## A search among crystals with the cubic perovskite structure for a chosen Young's modulus

Among 12 crystals with the cubic perovskite structure, I wanted to find one with a Young's modulus of 119 GPa, allowing 7 GPa. Rather than calculating all of them, I computed the Young's modulus with MACE-MPA-0 in MACE for one candidate after another.

Earlier calculations provide the volume per atom of every candidate, and I collect them here.

| candidate | volume per atom (Å³) |
|---|---|
| BaTaO3 | 14.1 |
| CaHfO3 | 13.8 |
| CsGeBr3 | 35.7 |
| MgTaO3 | 12.7 |
| KTaO3 | 13.1 |
| SrZrO3 | 14.8 |
| KMnF3 | 15.6 |
| NaMnF3 | 14.9 |
| CaTaO3 | 13.0 |
| ScPbO3 | 14.2 |
| SrGeS3 | 22.3 |
| SrTaO3 | 13.4 |

For crystals with the cubic perovskite structure, previous results indicate that the Young's modulus is mostly lower when the volume per atom is larger. This tells me which candidate to take next. The search starts with CaTaO3. Its Young's modulus is 155 GPa. This is too high, so I turned to a crystal with a larger volume per atom: KMnF3, whose volume per atom is 15.6 Å³. It gives 77 GPa. From the last two results, a linear estimate gives a volume per atom of about 14.2 Å³ for the target. The candidate left with the closest volume per atom is ScPbO3 (14.2 Å³), and it gives 118 GPa. With this, I have found the crystal sought. The search took three runs.